Adjusting the biaxial strain in the (10-10) plane to set the volume per atom of AlN (P6_3/mmc)

The search concerned AlN (P6_3/mmc): at which biaxial strain in the (10-10) plane would its volume per atom be 9.85 Å³, within 0.02 Å³? It was carried out with PBE in VASP. Calculations could be performed at -1.5, -0.75, 0, +0.75 and +1.5 %, and at these settings alone.

The first run, at 0 %, gave 9.95 Å³. The current result was too high. As stretching a crystal usually gives it more volume, the setting was moved to -1.5 %, where the value came out at 9.78 Å³. By a linear estimate through the last two points, the target lay at about -0.88 %. At -0.75 %, the nearest setting that could be used, the result was 9.86 Å³. Since the value was within the tolerance, the search concluded, having required three runs in all.

All calculations mentioned in this section appear below, listed in the sequence in which they were run.

```
strain (%),volume per atom (Å³)
0,9.95
-1.5,9.78
-0.75,9.86
```